Finding the biaxial strain in the (0001) plane that gives Fe3RuSi4 (R3) the wanted volume per atom

This memo records a search for the biaxial strain in the (0001) plane at which Fe3RuSi4 (R3) reaches a volume per atom of 11.538 Å³, give or take 0.020 Å³. All runs use PBE in VASP 6.6.1. Only the following settings can be run: -1, -0.5, 0, +0.5 and +1 %.

A first calculation at 0 % yields 11.631 Å³. Status: the value is too high. From physics, stretching a crystal usually gives it more volume. I therefore ran −0.5 % next, which returned 11.550 Å³. The result is within tolerance of the target, so no further runs are needed. Total: two runs.